The aim is to find, among 8 crystals of space group P-31m, one with a longitudinal speed of sound of 3.005 km/s to within 0.100 km/s. Candidates are calculated one after another using SevenNet-l3i5 in SevenNet 0.13.0. Each candidate's mean atomic mass, known beforehand, is given in the following table.

| candidate | mean atomic mass (u) |
|---|---|
| SrBi2O6 | 67 |
| Zr10AlIn6Sn | 97 |
| Sc6O | 41 |
| Zr10AlSi6Sn | 68 |
| Ag2Au7 | 177 |
| SrSb2O6 | 47 |
| Y6O | 78 |
| Ag2Pd7 | 107 |

Previous results show a trend within crystals of space group P-31m: a higher mean atomic mass mostly goes with a lower longitudinal speed of sound. The search uses this to choose.

For the first candidate, SrSb2O6, the longitudinal speed of sound comes out as 5.326 km/s.

The value is above the target. Moving to a higher mean atomic mass, the search turns to Ag2Pd7 (107 u), which gives 4.353 km/s.

Too high a result leads to Ag2Au7, a candidate with a higher mean atomic mass (177 u). The calculation gives 2.964 km/s.

In total three runs were needed to find the crystal that was looked for.